To find the strain along [0001] under uniaxial stress at which NbAl10W (R-3) has a transverse strain of -0.5 % (within 0.1 %), I did a series of PBEsol runs with VASP. The set-up only allows runs at -2, -1, +1 and +2 %, so I can't check any intermediate values.

Starting at +1 %, I obtained -0.2 %. Because a crystal that is stretched in one direction usually shrinks across it, a value that is too high tells you which side of the range to search. I therefore went to +2 % and got -0.5 %. That falls within the tolerance, so no further runs were needed.